Here is how I searched the 11 crystals of space group R3m for one with an effective hole mass of 0.24 mₑ, to within 0.01 mₑ. Each effective hole mass was calculated separately with PBE+D3(BJ) in CP2K 2026.2. The crystal structures themselves had been relaxed beforehand with PBE.

The table below lists the minimum direct gap of each candidate, taken from earlier calculations.

| candidate | minimum direct gap (eV) |
|---|---|
| Al4GaAs5 | 1.133 |
| Al6GaAs7 | 1.209 |
| SnC | 1.423 |
| Al2AsP | 2.090 |
| MgCd4Se5 | 0.710 |
| Al2In3P5 | 1.158 |
| Al4Ga3As7 | 0.751 |
| Al3In2As3P2 | 0.716 |
| Al3In4P7 | 1.200 |
| GaAlP2 | 1.851 |
| Al5Sb2P3 | 0.483 |

The choice was guided by earlier results for crystals of space group R3m, where those with a larger minimum direct gap mostly also have a larger effective hole mass.

1. I started with SnC, whose effective hole mass came out at 0.26 mₑ.
2. This was too high, which called for a smaller minimum direct gap. I chose Al3In4P7 at 1.200 eV, and the result was 0.23 mₑ.

That makes this crystal the one being looked for, and the search stops here.